**Selecting from crystals that contain platinum by mean nearest-neighbour distance**

We seek a crystal among 13 crystals that contain platinum with a mean nearest-neighbour distance of 2.3333 Å, within 0.0200 Å. The mean nearest-neighbour distance is computed for one candidate at a time. The calculations use PBE in the unnamed plane-wave code. We already know the mean atomic mass of every candidate. The table lists these values.

| candidate | mean atomic mass (u) |
|---|---|
| FeNi8Pt7 (Fmmm) | 118.2 |
| LaZnGaPt (R3m) | 117.3 |
| PtSi (rock salt) | 111.6 |
| Cu3Pt2 (P6_3/mmc) | 116.2 |
| TlPt5Pb (P4/mmm) | 198.1 |
| Pt5SnPb (P4/mmm) | 185.9 |
| Fe7Co4Pt3 (P4/mmm) | 86.6 |
| TiNi2PtSi4 (Pm) | 59.1 |
| NiPtSi2 (Pmc2_1) | 77.5 |
| PtTe2 (Pa-3) | 150.1 |
| FePt (R-3m) | 125.5 |
| HfPtSi (Pnma) | 133.9 |
| PdPt5Si5Ge (Pm) | 107.9 |

Earlier results for crystals that contain platinum show a pattern. Those with a higher mean atomic mass mostly have a larger mean nearest-neighbour distance. This guides the choice.

First candidate: HfPtSi, with a mean nearest-neighbour distance of 2.5720 Å.

The value is too high. We choose NiPtSi2, whose mean atomic mass is lower, at 77.5 u. It returns 2.3379 Å.

This crystal is the one we were looking for. The search ends.